Target: a mean nearest-neighbour distance of 2.7055 Å ± 0.0004 Å for GaInSb2 (P3m1). The setting varied is share of Ga replaced by Al, and each run is a PBEsol calculation in Quantum ESPRESSO. The available settings are limited to 0, 33.3, 66.7 and 100 %.

The first run, at 33.3 %, gives 2.6988 Å. The result is under the target, but one run alone gives no direction. At 0 %, the value is 2.6970 Å. The last step went the wrong way, so the next run is at 66.7 %, on the other side. It gives 2.6989 Å. That moved towards the target without reaching it. Going further, to 100 %, yields 2.7057 Å. This is within the tolerance of the target, so the search ends here.